## The volume per atom of NiRuSi4 (R-3m) as a function of pressure

At which pressure does the volume per atom of NiRuSi4 (R-3m) come to 13.73 Å³, within 0.03 Å³? We answer this with calculations using MACE-MPA-0 in MACE 0.3.16. Only the settings 0, 2.5, 5 and 7.5 GPa were available for the calculations.

At 0 GPa, the first calculation gives 14.37 Å³. The value so far is too high. Since pressure lowers the volume per atom, the next setting should lie on the side that corrects this, so we try 5 GPa, which gives 13.94 Å³. A straight line through the last two runs reaches the target at about 7.4 GPa. The nearest available setting is 7.5 GPa, which gives 13.75 Å³. Since the result now agrees with the target within the tolerance, no further runs are needed.